Our aim is to tune the share of As replaced by Sb until the mean nearest-neighbour distance of GaAs (zinc blende) equals 2.601 Å within 0.010 Å, with every step computed using PBE in VASP. Runs can be made at 0, 25, 50, 75 and 100 %, but not at values in between or beyond these.

The search opens with a run at 100 %, and the result is 2.691 Å. With the first setting at the end of the range giving a value that is too high, there is only one direction left in which to look. The search therefore continues with 50 %, which yields 2.564 Å.

The linear estimate based on the two most recent runs is about 65 %. Since 75 % is the nearest setting available, we calculate there and find 2.597 Å. This meets the target of 2.601 Å within the tolerance, and so the search is finished.